Using PBEsol+D3 in GPAW, we look for the biaxial strain in the (001) plane at which the band gap of Cd2SeSO8 (Pm) equals 1.961 eV to within 0.009 eV. All structures used here were first relaxed with PBE. The choice is limited to -1, 0, +1 and +2 %. Runs at other settings are not possible.

We start at -1 % and obtain 2.147 eV.

Because the first run already sat at the end of the range and came out too high, every remaining setting lies on one side of it. We therefore continued with 0 % and obtained 2.098 eV.

Following a straight line through the last two runs leads to roughly +2.8 %. The closest available setting, +2 %, yields 1.964 eV.

The result lies within the tolerance, which completes the search after three runs.